**Screening antimony-doped crystals by substitution energy**

We want to find, among 10 antimony-doped crystals, one with a substitution energy of 1.3 eV give or take 0.1 eV. Each candidate is calculated in turn using the unnamed code with rVV10. Each candidate's change in volume per atom is known from previous calculations and is listed below.

```
candidate      crystal structure                      defect  change in volume (%)
In2SeS                       R3m  Sb-doped, cell of 32 atoms                 2.424
Bi2Se3                      R-3m  Sb-doped, cell of 35 atoms                 0.180
MoTeSe                     P-6m2  Sb-doped, cell of 24 atoms                -0.228
Hf2TaSnS8                   P3m1  Sb-doped, cell of 48 atoms                 0.745
WMo2Te4Se2                 P-6m2  Sb-doped, cell of 36 atoms                 3.094
Zr2HfTe2Se2S2                 C2  Sb-doped, cell of 27 atoms                 0.210
SiBi4Te7                   P-3m1  Sb-doped, cell of 48 atoms                -0.044
WMo3Te4Se4                  P3m1  Sb-doped, cell of 36 atoms                -0.437
MoS2                         R3m  Sb-doped, cell of 48 atoms                 0.950
WMoS4                      P-6m2  Sb-doped, cell of 24 atoms                 3.171
```

Previous results for antimony-doped crystals show substitution energy mostly increasing with change in volume per atom, so the candidates are chosen with that in mind.

To begin, we calculate Sb-doped SiBi4Te7 and obtain 0.2 eV.

Below target. Going to a larger change in volume per atom, we calculate Sb-doped MoS2 (0.950 %) and get 2.4 eV.

A linear estimate from the last two results points to a change in volume per atom of roughly 0.453 %. We take Sb-doped Zr2HfTe2Se2S2, at 0.210 % the nearest one left, and obtain 3.4 eV.

The rule of thumb did not hold for Sb-doped Zr2HfTe2Se2S2, whose result moved away from the target. So change in volume per atom alone does not decide it. We need to come down, so we try Sb-doped Bi2Se3, whose change in volume per atom of 0.180 % is smaller. The calculation gives 1.2 eV.

Since the value is within the tolerance, this is the crystal the search was meant to find.